**Electron affinity screening of films that contain bromine against a target value**

The aim is to find which of 12 films that contain bromine has an electron affinity of 1.568 eV, to within 0.080 eV. The electron affinity is calculated for one candidate at a time with PBE in Quantum ESPRESSO 7.5. The band gap of each candidate is known from earlier calculations and is listed below.

```
candidate         crystal structure                     film  band gap (eV)
CsKBr2(11-20)                  R-3m                    5.0 Å           4.08
BaBrCl(100)                  P4/nmm                    9.9 Å           4.71
Li4BrCl3(11-20)                R-3m                    9.3 Å           4.58
K2SiBrF5(110)                     –  12 Å, Br at the surface           1.62
LiCuHBr(11-20)                  R3m                    5.6 Å           2.37
Na3BrCl2(11-20)               P-6m2                    6.0 Å           3.99
Cs2PtBr4Cl2(110)                  –   8 Å, Cl at the surface           1.76
K3BrCl2(11-20)                P-6m2                    4.5 Å           4.57
Rb2BrCl(110)                 P4/mmm                   11.6 Å           3.86
CuBr(110)               zinc blende                    8.1 Å           1.61
Cs2BrCl(010)                   C2/m                   10.2 Å           3.88
Cu3I2Br(100)                   Imm2                    4.2 Å           1.77
```

Previous results show a tendency, within films that contain bromine, for a larger band gap to go with a smaller electron affinity. This informs the order in which candidates are examined. First to be calculated is Cs2BrCl(010), with an electron affinity of 1.417 eV. The result lies below the target. The next choice, Rb2BrCl(110), has a smaller band gap of 3.86 eV and gives 1.517 eV. With this the search is complete after two runs: this is the crystal required.